We calculate the band gap of CdHgS2 (P-4m2) with HSE06@PBE in GPAW 26.7.0 at several values of the shear strain between [110] and [001] until it equals 1.107 eV within 0.007 eV. Before these calculations, the structures were relaxed using PBEsol. The calculations can be run at 0, +2.25, +4.5 and +6.75 % and at no other setting.

A first run at 0 % yields 1.187 eV. Since the first run, at an end setting, already gave a value that is too high, only one side is left. Next: +2.25 %, giving 1.153 eV. Drawing a straight line through the last two results gives roughly +5.3 %. The closest setting, +4.5 %, yields 1.103 eV. This matches 1.107 eV within the tolerance. The search ends after three runs.

The runs are listed below in the order in which they were made.

```
strain (%)  band gap (eV)
0                   1.187
2.25                1.153
4.5                 1.103
```